This entry records a search among 12 crystals of space group P-4m2 that contain sulfur for one with a minimum optical phonon frequency of 20 cm⁻¹, to within 5 cm⁻¹. Candidates are calculated one after another using PBEsol in VASP.

As a guide, the mean atomic mass of each candidate is tabulated below.

```
candidate,mean atomic mass (u)
Mg2SeS,39.9
Cd2SeS,84.0
Hg4Se3S,133.9
ZnHgS2,82.5
Zn3HgS4,65.6
Zn4Se3S,66.3
Mg2TeS,52.1
MgHgS2,72.3
ZnBeS2,34.6
Cd2TeS,96.1
Al2CS,24.5
YCuS2,54.1
```

In earlier work on crystals of space group P-4m2 that contain sulfur, crystals with a higher mean atomic mass have mostly shown a lower minimum optical phonon frequency. The next candidate is chosen with this in mind. First, ZnBeS2 was calculated, giving 142 cm⁻¹. As the value is too high, the search moved to a higher mean atomic mass, choosing Cd2TeS (96.1 u). The calculation gave 39 cm⁻¹. The value lies above the target. The next calculation was for Hg4Se3S, which has a higher mean atomic mass (133.9 u), and the result was 18 cm⁻¹. The result matches the target of 20 cm⁻¹, so this is the crystal that was looked for. The search took three runs.